The goal is a mean nearest-neighbour distance of 2.1848 Å for Hf2WMo2C5 (R-3m), with a tolerance of 0.0010 Å, and the setting we vary is the biaxial strain in the (0001) plane. Each run is a PBEsol calculation in VASP 6.6.1. The set of possible runs is limited to -3, -2, -1 and 0 %.

The first run, at 0 %, gives 2.2036 Å. The current value is too high. It is known that stretching a crystal usually moves its atoms apart. Following that, the next setting is -1 %, with a result of 2.1935 Å. A straight line through the last two results hits the target at roughly -1.9 %. The nearest setting to that is -2 %, which gives 2.1843 Å. That meets the target of 2.1848 Å within the tolerance. The search took three runs in total.